Target mean nearest-neighbour distance of MoN (NiAs type): determination of the biaxial strain in the (0001) plane

Calculations with PBE in VASP determine the biaxial strain in the (0001) plane at which the mean nearest-neighbour distance of MoN (NiAs type) comes to 2.179 Å, within 0.002 Å. Runs can be performed at 0, +1.5, +3 and +4.5 % and at no other setting.

Starting at +1.5 % gives 2.191 Å. The current value is too high. It is known that stretching a crystal usually moves its atoms apart, so the search moves to 0 % and obtains 2.180 Å. The result is within the tolerance, so the search stops here, after two runs.